I look among 10 crystals that contain thallium for one with an effective hole mass of 1.27 mₑ, within 0.05 mₑ. Each candidate is calculated separately with PBEsol in GPAW 26.7.0.

From earlier calculations I already know the band gap of every candidate:

```
candidate,band gap (eV)
CsTiTlBr6 (P3m1),1.490
CsTlCl3 (Fm-3m),0.709
Ga4Tl4TeSe2S5 (Pm),0.315
MnTl4SnF12 (R-3m),2.164
Mg2AlTlI8 (Cmmm),0.366
TlPbI2Br (P4/mmm),1.038
Tl4SnS4 (P-43m),0.902
Rb3Ga4TlTe4Se4 (C222),1.254
Tl2SnPbI6 (P4/mmm),0.405
InTlB2O6 (R-3),1.685
```

Earlier results for crystals that contain thallium show that those with a larger band gap mostly have a larger effective hole mass. I use this to choose the next candidate. For MnTl4SnF12, the first candidate, I get an effective hole mass of 2.47 mₑ. Since the value is too high, I move to Rb3Ga4TlTe4Se4, whose band gap is smaller at 1.254 eV. The result is 0.67 mₑ. By a straight line through the two latest results, the target should lie at a band gap near 1.557 eV. The remaining crystal closest to this is CsTiTlBr6 (1.490 eV). Its result is 1.25 mₑ. CsTiTlBr6 meets the target with 1.25 mₑ, after three runs.